Which strain along [110] under uniaxial stress gives BaSrRu2O6 (P4/mmm) a uniaxial stress of 1.37 GPa, within 0.30 GPa? Runs with SevenNet-0 in SevenNet 0.13.0 settle the question. Calculations are available only at the following settings: -2, -1, +1 and +2 %.

The first run, at +2 %, gives 2.79 GPa. It is known that more stretching needs more tensile stress. As the value is too high, the search moves to -1 % and obtains -1.55 GPa. A straight line through the two latest runs gives about +1.0 %. Rounded to the nearest setting, +1 %, the run yields 1.41 GPa. The result meets the target of 1.37 GPa within the tolerance, so no further run is needed. The search took three runs.